Target: a Debye temperature of 171.15 K ± 6.00 K, among 10 crystals of space group I4/mmm that contain sulfur. Each Debye temperature is calculated individually with PET-OMAD-S in UPET.

Previous calculations provide the mean nearest-neighbour distance of every candidate, as listed below.

```
candidate   mean nearest-neighbour distance (Å)
TlCu2S2                                  2.5063
Pb3SeS2                                  2.9457
W2S5O                                    2.1669
SnPb2SeS2                                2.9242
Mg4Te2SeS                                2.6586
Ge3Te2S                                  2.7512
ZnPb3Se2S2                               2.7442
TlNi2S2                                  2.4252
La3Te2S                                  2.9654
Pb5SeS4                                  2.9442
```

In earlier results for crystals of space group I4/mmm that contain sulfur, the Debye temperature is mostly lower where the mean nearest-neighbour distance is larger. The search relies on this within these crystals. First, W2S5O is calculated, giving a Debye temperature of 342.07 K. Above the target, so the search turns to a larger mean nearest-neighbour distance. Pb5SeS4, at 2.9442 Å, yields 197.32 K. That is too high, so a crystal with a larger mean nearest-neighbour distance comes next: La3Te2S, with a mean nearest-neighbour distance of 2.9654 Å. It gives 167.95 K. This crystal meets the target of 171.15 K within tolerance, so the search stops.